Our search covers 10 crystals with the rutile structure. The target is a volume per atom of 14.8 Å³ with a tolerance of 1.0 Å³. Each step is one calculation with PBE in the unnamed plane-wave code. The mean atomic mass is already known for every candidate. It is listed below.

| candidate | mean atomic mass (u) |
|---|---|
| Mg2O | 21.54 |
| Ag2Pd | 107.39 |
| Ta2Mo | 152.62 |
| Sr2Ga | 81.65 |
| MgF2 | 20.77 |
| SnSe2 | 92.22 |
| Ga2H | 46.82 |
| GeO2 | 34.88 |
| SnS2 | 60.94 |
| SnTe2 | 124.64 |

A trend from earlier results guides the choice. Among crystals with the rutile structure, those whose mean atomic mass is higher mostly have a volume per atom that is larger.

Our first calculation is for Sr2Ga. The volume per atom is 45.2 Å³.

That is too high, so next we pick a crystal with a lower mean atomic mass: MgF2, at 20.77 u. It gives 11.4 Å³.

From the last two points, a straight line gives a mean atomic mass of about 26.89 u for the target. We pick Mg2O, whose mean atomic mass of 21.54 u is nearest, and obtain 14.4 Å³.

That value is near enough to the target, and we stop here with this crystal.